Search among crystals of space group P-3m1 for a given effective electron mass

Target: an effective electron mass of 0.167 mₑ within 0.010 mₑ, among 10 crystals of space group P-3m1. Each candidate is calculated in turn with GLLB-SC in GPAW. The structures used had been relaxed with PBEsol.

Below are the band gaps of all candidates, as calculated earlier.

| candidate | band gap (eV) |
|---|---|
| Sc2GaN3 | 2.29 |
| K2PdC2 | 3.21 |
| CaZn2P2 | 1.59 |
| K3NaS2O8 | 10.03 |
| NaAgCl2 | 3.46 |
| Pb2SeS | 2.17 |
| BaCa2F6 | 12.48 |
| BaZn2P2 | 1.19 |
| BaCa2Sb2 | 2.37 |
| BaMg2As2 | 2.29 |

Previous results for crystals of space group P-3m1 mostly pair a larger band gap with a larger effective electron mass, and candidates are chosen accordingly.

For K3NaS2O8, the first candidate, effective electron mass is 0.568 mₑ. Above the target, so a smaller band gap is tried next. BaZn2P2, at 1.19 eV, gives 0.161 mₑ. This crystal is the one looked for, and the search ends here.